At which shear strain between [001] and [100] does the mean nearest-neighbour distance of Zr2HfCN2 (Imm2) reach 2.240 Å, within 0.003 Å? Runs with PET-OMat-S in UPET answer this. The choice is limited to 0, +1.8, +3.6 and +5.4 %, since calculations are possible at these settings and at no others.

At +1.8 %, the first calculation gives 2.278 Å.

Too high, but the direction is not yet clear from a single run. A second run at 0 % gives 2.294 Å.

A linear estimate puts the target at roughly +6.1 %, so the next run is at +5.4 %, the closest setting. It gives 2.239 Å.

This is within the tolerance. The search is complete after three runs.